Search for a given formation energy among crystals of space group I-4m2

Which of 11 crystals of space group I-4m2 has a formation energy of -2.873 eV/atom, within a tolerance of 0.080 eV/atom? To answer this, the formation energy is computed for each candidate in turn with PBEsol in VASP 6.6.1. Each candidate's mean atomic mass has been determined previously and is shown below.

| candidate | mean atomic mass (u) |
|---|---|
| LaNbSi2O8 | 34.66 |
| CoNi2Pt3Si3 | 93.98 |
| LiLaSb2O7 | 45.58 |
| ZnCd2SeS2 | 72.22 |
| Cd4SbBr2N | 93.15 |
| In2CuAsS2 | 72.04 |
| Al3Ga4BiAs6 | 72.74 |
| AlSb2As2N | 72.39 |
| ZnHg2Se3 | 117.25 |
| Ga4InP5 | 54.86 |
| In2SnSe4 | 94.89 |

For crystals of space group I-4m2, the mean atomic mass and the formation energy have been found to rise together in most cases, which informs the selection of the next candidate.

The first calculation concerns CoNi2Pt3Si3 and yields a formation energy of -0.199 eV/atom. This result is too high, so a crystal with a lower mean atomic mass is taken next: LiLaSb2O7, whose mean atomic mass is 45.58 u. It gives -2.005 eV/atom. As the result is too high, LaNbSi2O8 is chosen next, its mean atomic mass of 34.66 u being lower. It produces -2.897 eV/atom. This crystal is therefore the one sought, and the search concludes.